Candidates are 8 crystals of two elements. Want mean nearest-neighbour distance at 2.86 Å, within 0.03 Å. PBE+D3(BJ) in CP2K 2026.2, one at a time. Candidates and their mean atomic mass, known in advance:

| candidate | mean atomic mass (u) |
|---|---|
| AuSn (NiAs type) | 158 |
| GaSb (rock salt) | 96 |
| LiPb (Amm2) | 107 |
| AuBr (I4_1/amd) | 138 |
| P2S3 (P2_1/c) | 32 |
| SiO2 (P6_422) | 20 |
| SnO2 (C2/c) | 50 |
| Zn3As2 (Pn-3m) | 69 |

Earlier results on crystals of two elements: mean atomic mass and mean nearest-neighbour distance mostly rise together. A higher mean atomic mass usually means a larger mean nearest-neighbour distance. This guides which candidate to try.

1. Started with P2S3. Got 2.14 Å.
2. Under target, so higher mean atomic mass next. Candidate LiPb, mean atomic mass 107 u. Result: 3.02 Å.
3. From the last two results, a straight line points to a mean atomic mass of about 93 u. Ran GaSb (96 u): 2.87 Å.

The crystal we looked for is found. The search ends.